**Selecting crystals that contain magnesium by mean nearest-neighbour distance**

This entry searches 12 crystals that contain magnesium for a mean nearest-neighbour distance of 2.1204 Å within 0.0300 Å. Each candidate is calculated in turn with PBEsol in VASP.

Candidates listed with their known mean atomic mass:

```
candidate    structure  mean atomic mass (u)
MgZnO2           Fd-3m                 30.42
LuMg3Sc2         P-3m1                 56.30
Mg2WB6          P6/mmm                 33.03
MgTe2             R-3m                 93.17
MgZnCdO3          Imm2                 41.68
MgCoTe2          P-4m2                 84.61
Ba2Mg4BiAs3         Cm                 80.56
MgSnSeC           Pmm2                 58.50
MgZnSn2O4       P4/mmm                 48.89
Mg3Hg3SeS5        P31m                 76.16
Eu2MgO3           Immm                 62.70
MgAl2Ge2         P-3m1                 44.71
```

Within crystals that contain magnesium, earlier data link a higher mean atomic mass with a larger mean nearest-neighbour distance in most cases. This guides the choice, and the rule is not applied beyond crystals that contain magnesium.

1. Starting with MgCoTe2, the calculated mean nearest-neighbour distance is 2.5433 Å.
2. This is too high, so a crystal with a lower mean atomic mass is next: MgSnSeC, with 58.50 u. It gives 2.2682 Å.
3. Drawing a straight line through the last two results gives a mean atomic mass near 44.47 u. MgAl2Ge2, with 44.71 u, is the closest left and gives 2.5882 Å.
4. MgAl2Ge2 goes against the expected trend and lands further from the target. The mean atomic mass alone does not decide, and the search goes on. The next candidate, MgZnO2, has a lower mean atomic mass of 30.42 u and gives 2.1110 Å.

This matches the target of 2.1204 Å within the tolerance, so the crystal is the one looked for.